For PtS2 (CdI2 type), we want the shear strain between [1-100] and [0001] at which its minimum direct gap equals 0.670 eV within 0.005 eV. Runs with rVV10 in VASP settle this. Only the settings 0, +1.12, +2.25 and +3.38 % were available for the calculations.

Our first run is at 0 %, and it comes out at 0.690 eV. Our first run used the outermost setting there is, and the value it gave is too high. That leaves just one side to explore, so we move on to +2.25 %, which yields 0.637 eV.

Drawing a straight line through the last two results, we expect the target at about +0.8 %. The nearest setting we can use is +1.12 %. It gives 0.668 eV. This run, at +1.12 %, gives 0.668 eV and meets the target, so we stop after three runs.

For reference, every run from this section is collected in the following table, in the order it was carried out.

| strain (%) | minimum direct gap (eV) |
|---|---|
| 0 | 0.690 |
| 2.25 | 0.637 |
| 1.12 | 0.668 |